The search covers 12 crystals of space group I4_1/amd that contain oxygen. The goal is a volume per atom of 15.29 Å³, within 0.20 Å³. One by one, candidates get an r2SCAN calculation in GPAW 26.7.0.

The table below gives the mean atomic mass of each candidate, which is known in advance.

```
candidate,mean atomic mass (u)
NbO2,41.63
YVO4,33.97
SbO2,51.25
LuVO4,48.32
GeO2,34.88
CaCu2O2,39.83
ScAsO4,30.65
ZrO2,41.07
ScPO4,23.32
BiO2,80.33
HfSiO4,45.10
SrCu2O2,49.34
```

Among crystals of space group I4_1/amd that contain oxygen, a higher mean atomic mass mostly goes with a larger volume per atom, according to earlier results. The search uses this to pick the next candidate. For NbO2, the first candidate, the volume per atom is 11.73 Å³. To bring the value up, we need a higher mean atomic mass. BiO2 has 80.33 u and gives 17.45 Å³. That is too high. So the next crystal should have a lower mean atomic mass. We pick SbO2, with 51.25 u. It gives 15.29 Å³. The search ends with SbO2. Its value of 15.29 Å³ matches the target of 15.29 Å³.